**Searching crystals of two elements for a chosen band gap**

The aim is to find, among 13 crystals of two elements, a crystal with a band gap of 0.78 eV, allowing 0.10 eV. Calculations with PW91 in PySCF are done for one candidate after another. Before these calculations, the crystal structures had been relaxed with PBE.

We start from the mean atomic mass of the candidates, which is known and listed here.

```
candidate,structure,mean atomic mass (u)
Cs2Te3,Cmc2_1,129.72
Cs2Se3,Cmc2_1,100.55
WN2,P6_3/mmc,70.62
PtSi,wurtzite,111.58
AlN,zinc blende,20.49
CeO2,fluorite,57.37
Si3C,P3m1,24.07
PtSi,Pnma,111.58
WSn2,P6_222,140.42
SnC,P6_3mc,65.36
BN,zinc blende,12.41
PtSi,rock salt,111.58
FePt,P4/mmm,125.46
```

For crystals of two elements, earlier results indicate that the band gap is mostly smaller where the mean atomic mass is higher. This relation helps in choosing which candidate to try.

For PtSi (Pnma), the first candidate, the calculated band gap is 0.00 eV. Since the value is too low, we move to a crystal with a lower mean atomic mass, namely Cs2Se3 at 100.55 u. Its result is 0.71 eV. The search thus ends with this crystal, which matches the target of 0.78 eV within the tolerance. In total it took two runs.